## Finding the pressure that gives HfTi5Si6 (Pmmm) a target volume per atom

At which pressure does the volume per atom of HfTi5Si6 (Pmmm) reach 13.409 Å³, within 0.100 Å³? We answer this with PBEsol calculations in GPAW 26.7.0. Our choice is restricted to 0, 5, 10 and 20 GPa, because these are the only settings at which a run can be done.

At 0 GPa, the starting point, the result is 14.672 Å³. At this point the value is too high. Recall that pressure lowers the volume per atom. Following this, we move to 5 GPa, which gives 14.171 Å³.

A straight line through the last two runs reaches the target at about 12.6 GPa. The nearest setting available is 10 GPa, and it gives 13.757 Å³. We keep going the same way, to 20 GPa, and obtain 13.077 Å³. Neither 10 GPa nor 20 GPa comes within the tolerance, although the target of 13.409 Å³ lies between their results. The closest is 20 GPa, with 13.077 Å³. A straight line between the two results reaches 13.409 Å³ at about 15.1 GPa.

For reference, all of these runs are collected here in the order they were carried out.

\begin{tabular}{lr}
\hline
pressure (GPa) & volume per atom (Å³) \\
\hline
0 & 14.672 \\
5 & 14.171 \\
10 & 13.757 \\
20 & 13.077 \\
\hline
\end{tabular}